Targeting a given density within crystals of space group Pmmn

Which of 9 crystals of space group Pmmn has a density of 5.5 g/cm³ within 0.1 g/cm³? To answer this, the density was calculated candidate by candidate using PBEsol in GPAW 26.7.0. For all candidates, the mean atomic mass is already known and is given in the following table.

```
candidate  mean atomic mass (u)
LiAgAsCl                  56.30
AlAg                      67.43
SrCu2O3                   43.78
LiAuAsCl                  78.57
Pb2SeS                   131.36
LiCuAsCl                  45.21
TiSiGe2O8                 29.10
Al4CuIr                   60.62
WSiGe                     94.85
```

Earlier results for crystals of space group Pmmn show that those with a higher mean atomic mass mostly have a higher density. This trend guided the choice of candidates.

1. Starting with LiAuAsCl, the density comes out as 6.6 g/cm³.
2. This is above the target, so a crystal with a lower mean atomic mass was chosen next: Al4CuIr, whose mean atomic mass is 60.62 u. It gives 6.2 g/cm³.
3. A straight line through the last two points reaches the target at a mean atomic mass of about 29.21 u. Among the candidates not yet calculated, TiSiGe2O8 (29.10 u) is closest and yields 5.2 g/cm³.
4. The linear estimate from the last two results is a mean atomic mass of about 38.56 u. The closest remaining candidate is SrCu2O3, with 43.78 u, and it yields 5.5 g/cm³.

The result matches the target of 5.5 g/cm³ within the tolerance, so this is the crystal sought.